PET-OMat-S+D3(BJ) calculations in UPET are used to identify, among 16 crystals that contain beryllium, a crystal whose mean nearest-neighbour distance equals 2.45 Å within 0.02 Å. One candidate is calculated at a time.

Known values of the mean atomic mass are given for all candidates in the following table.

```
candidate,mean atomic mass (u)
BeSe (NiAs type),44
Zn2BeHgTe4 (C2),106
ZnBeTeS (R3m),59
Be2Cd3Se4S (I-4m2),70
Zn4Be2Cd3Hg3S12 (Cm),67
ZnBeTe2 (P-4m2),82
ZnBe3Te2S2 (R3m),51
BeCd3Se4 (P-43m),83
Be3CdSe4 (P-43m),57
MgBe2P2 (P-3m1),21
Zn2BeSe2S (Imm2),55
Be4Se3S (P-43m),38
BaBeSe2 (P3m1),76
BeTe (R-3m),68
BeGa2O4 (P2_1/m),30
BeTe2 (Pa-3),88
```

The choice of candidates is guided by earlier results for crystals that contain beryllium, in which those with a higher mean atomic mass mostly show a larger mean nearest-neighbour distance. A value of 1.74 Å is obtained for BeGa2O4, the first candidate. As the result is too low, BeTe2 is calculated next, its mean atomic mass of 88 u being higher. It yields 2.66 Å. The target is estimated at a mean atomic mass of about 75 u by a straight line through the last two points, and BaBeSe2, with 76 u, is the closest remaining choice. It gives 2.45 Å. With this value, the target of 2.45 Å is reached, and this crystal was taken as the answer after three runs.